One by one, 14 crystals that contain sulfur are calculated with r2SCAN in GPAW, with the goal of finding a band gap of 1.41 eV within 0.10 eV.

Each candidate's formation energy is known from earlier calculations. These values are shown below.

```json
[
  {"candidate": "KS (rock salt)", "formation energy (eV/atom)": -0.426},
  {"candidate": "HgSnTeS (P4/mmm)", "formation energy (eV/atom)": -0.152},
  {"candidate": "Zn7Hg2Te6S3 (Cm)", "formation energy (eV/atom)": -0.543},
  {"candidate": "HfPbSO2 (P4/mmm)", "formation energy (eV/atom)": -2.183},
  {"candidate": "Sn4Se3S5 (R3m)", "formation energy (eV/atom)": -0.480},
  {"candidate": "Li4Mg2Sn2SeS7 (P1)", "formation energy (eV/atom)": -1.225},
  {"candidate": "KPt2S3 (R-3m)", "formation energy (eV/atom)": -0.831},
  {"candidate": "Al2TeS (Fmmm)", "formation energy (eV/atom)": -0.392},
  {"candidate": "Ge7Te3Se3S (Cm)", "formation energy (eV/atom)": -0.092},
  {"candidate": "NaSbS2 (C2/m)", "formation energy (eV/atom)": -0.802},
  {"candidate": "InCu2BS4 (I-4)", "formation energy (eV/atom)": -0.536},
  {"candidate": "MgZn2CdS4 (Amm2)", "formation energy (eV/atom)": -1.107},
  {"candidate": "CsLuS2 (R-3m)", "formation energy (eV/atom)": -2.114},
  {"candidate": "CuAg2AsS4 (Ama2)", "formation energy (eV/atom)": -0.103}
]
```

Within crystals that contain sulfur, earlier results link a higher formation energy to a smaller band gap in most cases, which offers a guide for the search.

1. The first candidate is NaSbS2, and its band gap comes out as 0.55 eV.
2. Since the value is too low, we move to a crystal with a lower formation energy, namely Li4Mg2Sn2SeS7 at -1.225 eV/atom. Its result is 2.91 eV.
3. The last two results, joined by a straight line, point to a formation energy of about -0.956 eV/atom. We take KPt2S3, whose formation energy of -0.831 eV/atom is closest, and obtain 1.40 eV.

That crystal meets the target within the tolerance, so the search concludes here, having taken three runs.